Which of the crystals of three elements has the required band gap

Target: a band gap of 1.64 eV, within 0.20 eV. Candidates: 13 crystals of three elements. Method: PBE0 in PySCF, one crystal per run. Before these calculations, all structures had been relaxed with PBEsol. For each candidate the mean atomic mass is known in advance. The values are as follows.

| candidate | structure | mean atomic mass (u) |
|---|---|---|
| Pb2TeS | P3m1 | 144 |
| SnSiO4 | F-43m | 35 |
| Pb2SeS | R-3m | 131 |
| CdZnS2 | P3m1 | 60 |
| Cd4TeSe3 | Pmm2 | 102 |
| ZnGeN2 | P3m1 | 42 |
| BaTiO3 | Amm2 | 47 |
| Hg4Te3S | P-43m | 152 |
| HfSiC2 | P6_3mc | 58 |
| In4SbAs3 | P-43m | 101 |
| CrMoO6 | Amm2 | 30 |
| CdHgS2 | Pmn2_1 | 94 |
| SrTiO3 | cubic perovskite | 37 |

Among crystals of three elements, a higher mean atomic mass has mostly gone with a smaller band gap in earlier results, and this guides which candidate to try next.

The first candidate is BaTiO3, and its band gap comes out at 4.31 eV. Too high. We move to a crystal with a higher mean atomic mass, namely Cd4TeSe3 (102 u), which gives 1.78 eV. That result is within the tolerance, so this crystal is the one sought.